# Target volume per atom of LaLuO3 (P2_1/m): determination of the biaxial strain in the (001) plane

At which biaxial strain in the (001) plane does the volume per atom of LaLuO3 (P2_1/m) reach 14.090 Å³, within 0.020 Å³? Calculations with PBEsol in VASP 6.6.1 answer this. The choice of setting is restricted to -1, 0, +1 and +2 %.

At 0 %, the first result is 13.989 Å³. So far the value is too low, and stretching a crystal usually gives it more volume. This points to +1 %, which gives 14.094 Å³. The result is within the tolerance, so the search stops here, after two runs. Interpolation between the runs puts exactly 14.090 Å³ at about +0.96 %.